Calculations with RPBE+D4 in the unnamed plane-wave code are used to find the volume per atom at which BeTe (zinc blende) attains a band gap of 1.78 eV, to within 0.02 eV. Calculations are available only at the settings 19.979, 20.404, 21.051, 21.254, 21.679, 21.91, 22.34 and 22.529 Å³.

At 20.404 Å³, the initial run gives 1.83 eV. As the value exceeds the target and the direction of change is not yet known, a further run at 21.679 Å³ is made. It yields 2.00 eV. The last two runs, joined by a straight line, point to roughly 20.03 Å³. At 19.979 Å³, the closest setting that can be used, the result is 1.77 eV. With the result inside the tolerance, the search is complete after three runs.